Among 12 crystals that contain tantalum, one with a Young's modulus of 386.61 GPa, within 10.00 GPa, was sought. Each candidate was calculated in turn with PET-OMat-S in UPET 0.3.1.

Earlier calculations had already given the mean nearest-neighbour distance of every candidate. These values are listed below.

| candidate | mean nearest-neighbour distance (Å) |
|---|---|
| Ta4NbWCN5 (Pm) | 2.079 |
| TaNb3As2P2 (Pmm2) | 2.566 |
| TaCrC2 (P4/mmm) | 2.164 |
| Ta2Nb2V2C5N (Pm) | 2.099 |
| TiTa2Co8Mo (P3m1) | 2.469 |
| TaW2Mo (C2/c) | 2.773 |
| Ta2GeTe (Imm2) | 2.688 |
| Ta3Nb2VN6 (P-6) | 2.074 |
| Ta5AlC6 (P-3m1) | 2.220 |
| TaCo2Mo (Cmmm) | 2.656 |
| TaCo2 (cubic Laves) | 2.512 |
| TaAgIrMo (Pmm2) | 2.803 |

For crystals that contain tantalum, a larger mean nearest-neighbour distance had mostly gone with a lower Young's modulus in earlier results, and this was used to decide which candidate to try.

First, TaW2Mo was calculated: 269.09 GPa.

Since the value fell short of the target, TiTa2Co8Mo, with its smaller mean nearest-neighbour distance of 2.469 Å, was taken next, giving 248.22 GPa.

Against the rule of thumb, TiTa2Co8Mo took the result further from the target. The mean nearest-neighbour distance was clearly not the only factor, and the search continued. Since the value fell short of the target, Ta4NbWCN5, with its smaller mean nearest-neighbour distance of 2.079 Å, was taken next, giving 433.25 GPa.

A linear estimate from the last two results pointed to a mean nearest-neighbour distance of about 2.177 Å. The nearest remaining candidate was TaCrC2 (2.164 Å), which gave 388.34 GPa.

The crystal sought had been found, after four runs.